# Finding the biaxial strain in the (10-10) plane that gives AlGa3SbP3 (P3m1) a chosen strain normal to the plane

This search uses GFN1-xTB in tblite to find the biaxial strain in the (10-10) plane at which AlGa3SbP3 (P3m1) reaches a strain normal to the plane of -1.235 % within 0.200 %. Runs were not possible at arbitrary settings. We could use -3, -1.5, +1.5 and +3 % and no others.

To start, we try -3 %, which gives 2.499 %. The result so far is too high. Since a crystal that is stretched in a plane usually gets thinner across it, the next setting should lie on the side that corrects this, so we ran +1.5 %, which gave -1.131 %. That is close enough to the target of -1.235 %, and no further runs were needed. In total the search took two runs.